We determine, with PBEsol calculations in VASP, the shear strain between [010] and [100] that brings the mean nearest-neighbour distance of ZrO2 (Pca2_1) to 2.0594 Å within 0.0004 Å. Calculations are available only at 0, +1.5, +3 and +4.5 %.

At +1.5 %, the first run yields 2.0666 Å. Being above the target, this result alone does not show which way to move. A run at 0 % gives 2.0680 Å.

The value moved away from the target. A run on the other side, at +4.5 %, gives 2.0596 Å. The result lies within the tolerance, so the search stops here.

The complete sequence of runs described above is given in the following table.

```
strain (%)  mean nearest-neighbour distance (Å)
1.5                                      2.0666
0                                        2.0680
4.5                                      2.0596
```